Among 10 films that contain selenium, the one sought has an ionisation energy of 6.4 eV, allowing 0.1 eV. Its ionisation energy is obtained candidate by candidate with PBE in GPAW 26.7.0. From earlier calculations, the mean nearest-neighbour distance of every candidate is already known:

| candidate | crystal structure | film | mean nearest-neighbour distance (Å) |
|---|---|---|---|
| GaAgSe2(110) | I-42d | 4.3 Å | 2.426 |
| MgSe(110) | zinc blende | 4.2 Å | 2.511 |
| CdHgSeS(11-20) | – | 9 Å, S at the surface | 2.540 |
| HgSe(10-10) | P3_221 | 12.4 Å | 2.501 |
| Cd4SeS3(010) | Cm | 4.2 Å | 2.490 |
| ZnCdSe2(11-20) | R3m | 8.4 Å | 2.489 |
| Cd2HgSeS2(11-20) | P3m1 | 8.5 Å | 2.532 |
| Si5Se2O8(001) | – | 9 Å, Se at the surface | 1.697 |
| BaPbSeS(11-20) | R3m | 9.0 Å | 2.845 |
| ZnCd2SeS2(11-20) | P3m1 | 6.2 Å | 2.436 |

Among films that contain selenium, a larger mean nearest-neighbour distance has mostly gone with a lower ionisation energy in earlier results, and the search uses this to choose.

Starting with HgSe(10-10) gives 5.7 eV.

With the result too low, GaAgSe2(110) is chosen for its smaller mean nearest-neighbour distance of 2.426 Å. It returns 6.0 eV.

Since the result falls short of the target, Si5Se2O8(001) follows, its mean nearest-neighbour distance being smaller at 1.697 Å. The result is 6.4 eV.

The search ends here, since this crystal meets the target of 6.4 eV.